The task was to find the strain along [0001] under uniaxial stress that brought the density of Sn4SeS7 (R3m) to 4.345 g/cm³, within 0.005 g/cm³. Calculations were done with PBE in VASP. The search was limited to the settings for which runs were possible, namely -2, -1, 0, +1 and +2 %.

The first run, at 0 %, gave 4.329 g/cm³. The result so far was too low. It is known that stretching a crystal usually lowers its density, so −2 % was chosen next and gave 4.382 g/cm³.

A linear estimate from the last two runs put the target near −0.6 %, so we ran at −1 %, the closest setting available. It gave 4.355 g/cm³. The search ended without a match. −1 % and 0 % were adjacent settings whose results bracketed 4.345 g/cm³, yet both fell outside the tolerance. −1 % came closest with 4.355 g/cm³. Linear interpolation put the target at roughly −0.6 %.